The task is to find the biaxial strain in the (0001) plane that brings the maximum zone-centre phonon frequency without LO shift of SiO2 (P6_222) to 1173.9 cm⁻¹ within 0.8 cm⁻¹. To this end, calculations were performed with PBEsol in GPAW. Runs are possible at 0, +0.5, +1 and +1.5 % and at no other settings.

The initial run was made at 0 % and produced 1179.6 cm⁻¹. The first run used the setting at one end of the range, and its value came out too high. That leaves only the settings on one side, so +1 % is tried next. It gives 1169.1 cm⁻¹. A straight line through the last two runs reaches the target at about +0.54 %. The nearest available setting is +0.5 %, which gave 1174.4 cm⁻¹. The search is therefore complete, having required three runs in total.

A summary of every run described above follows, listed in the order in which the runs were completed.

<table>
<tr><th>strain (%)</th><th>max. phonon at Γ, no LO shift (cm⁻¹)</th></tr>
<tr><td>0</td><td>1179.6</td></tr>
<tr><td>1</td><td>1169.1</td></tr>
<tr><td>0.5</td><td>1174.4</td></tr>
</table>